The target was a longitudinal speed of sound of 4.337 km/s, within 0.100 km/s. The candidates were 10 crystals that contain zinc. I calculated one at a time, with SevenNet-0 in SevenNet. Below is what earlier calculations give for the mean nearest-neighbour distance of each candidate.

| candidate | mean nearest-neighbour distance (Å) |
|---|---|
| ScZnInO4 (R3m) | 2.0553 |
| ZnCd4Te4Se (R3m) | 2.7614 |
| Mg3Zn2CdO6 (Pm) | 2.0074 |
| Zn2Ga2CdGeO8 (Cm) | 1.9681 |
| MgZnSe2 (P3m1) | 2.5147 |
| Zn3CdO4 (Cm) | 2.0271 |
| Zn4CdS5 (I-4m2) | 2.3863 |
| Zn2CuGeO4 (R3m) | 1.9793 |
| MgZn2CdTe4 (Cm) | 2.7230 |
| Zn5Co3Ru2 (P-6m2) | 2.5909 |

For crystals that contain zinc, earlier results show a clear trend. A larger mean nearest-neighbour distance usually means a lower longitudinal speed of sound. So I picked candidates with that in mind.

First up was Zn4CdS5. The result was 4.993 km/s.

The value was too high, so the next candidate needed a larger mean nearest-neighbour distance. Zn5Co3Ru2 has 2.5909 Å. Its result was 3.908 km/s.

The last two results, on a straight line, call for a mean nearest-neighbour distance near 2.5100 Å. Among the remaining crystals, MgZnSe2 is closest with 2.5147 Å. Its result was 4.290 km/s.

That matches 4.337 km/s within the tolerance. This is the one. It took three runs.